Finding the biaxial strain in the (11-20) plane that gives YScInN3 (P3m1) a target mean nearest-neighbour distance

At what biaxial strain in the (11-20) plane does YScInN3 (P3m1) reach a mean nearest-neighbour distance of 2.2804 Å, to within 0.0030 Å? To find out, we run MACE-MPA-0 calculations in MACE at several settings. Calculations are possible at -2.4, -1.6, -0.8 and 0 %, and at no other settings.

To begin, we calculate at 0 %. The result is 2.3407 Å.

So far the value is too high, and stretching a crystal usually moves its atoms apart. That points to −0.8 % as the next setting, and it gives 2.3208 Å.

From the last two runs, a linear estimate lands at about −2.42 %. The closest setting we have is −2.4 %. There the value is 2.2812 Å.

This is within the tolerance of the target, so the search stops here.